Which biaxial strain in the (100) plane gives MgCoO2 (Pmmm) the right volume per atom

At which biaxial strain in the (100) plane does MgCoO2 (Pmmm) reach a volume per atom of 9.00 Å³, within 0.02 Å³? We answer that by running LDA calculations in VASP. Keep in mind that the choices are -2, -1, 0, +1 and +2 %. We can't do a run at any other setting.

The first run, at 0 %, gives 8.77 Å³.

The value so far is too low, and we know that stretching a crystal usually gives it more volume. That points us to +2 %, which gives 8.99 Å³.

This is close enough to 9.00 Å³, within the tolerance, so the search is done after two runs.